Electron affinity across films that contain arsenic: a screening study

Among 15 films that contain arsenic, the search is for one with an electron affinity of 4.361 eV within 0.030 eV, using PBE calculations in the unnamed code, one candidate at a time.

Each candidate's band gap, known from earlier calculations, appears in the following table.

| candidate | crystal structure | film | band gap (eV) |
|---|---|---|---|
| Sr4As2O(100) | I4/mmm | 9.7 Å | 0.498 |
| Al3GaInAs5(11-20) | R3m | 4.1 Å | 1.814 |
| In2AsP(11-20) | R3m | 10.7 Å | 0.796 |
| Ga2InSbAs2(11-20) | P3m1 | 4.3 Å | 1.308 |
| Ga5In10Sb4As11(11-20) | – | 11 Å, Sb at the surface | 0.603 |
| Al3In3Sb2AsP3(10-10) | P31m | 18.9 Å | 0.422 |
| In4As2PN(010) | Cm | 6.2 Å | 0.640 |
| In5AsP4(11-20) | R3m | 4.2 Å | 1.768 |
| Ga2InAs2P(11-20) | P3m1 | 10.3 Å | 0.942 |
| Ga6Sb2AsP3(100) | C2 | 12.3 Å | 0.840 |
| BAs(110) | zinc blende | 15.3 Å | 0.307 |
| GaIn2Sb2As(010) | Cm | 9.0 Å | 0.798 |
| AlGaBAs3(11-20) | P3m1 | 3.8 Å | 1.611 |
| AlInBiAs(11-20) | R3m | 15.6 Å | 0.246 |
| InAs(110) | zinc blende | 6.5 Å | 0.552 |

For films that contain arsenic, earlier results point to a link: a larger band gap usually comes with a smaller electron affinity. The search uses this as a guide. The first candidate is In2AsP(11-20), with an electron affinity of 4.214 eV. This is too low, so a crystal with a smaller band gap is next: In4As2PN(010), with 0.640 eV. It gives 4.388 eV. Thus the crystal being looked for is found after two runs.